The mean nearest-neighbour distance of TiW2 (CdI2 type) as a function of thickness of a film with (0001) faces

Calculations with PET-MAD-S 1.6, run in UPET, were set up to find the thickness of a film with (0001) faces at which the mean nearest-neighbour distance of TiW2 (CdI2 type) reached 2.588 Å, give or take 0.003 Å. Only a fixed set of settings was available for the simulations: 8.2, 11, 13.7 and 16.5 Å.

At 13.7 Å, the starting point, the result was 2.642 Å.

The first value was too high. Without knowing which way to move, we ran a second calculation at 16.5 Å, which gave 2.656 Å.

That step went the wrong way, so the next run was at 11 Å, on the other side. It gave 2.623 Å.

The change was in the right direction but too small, so 8.2 Å was tried next and gave 2.588 Å.

The value was within the tolerance of the target, which ended the search after four runs.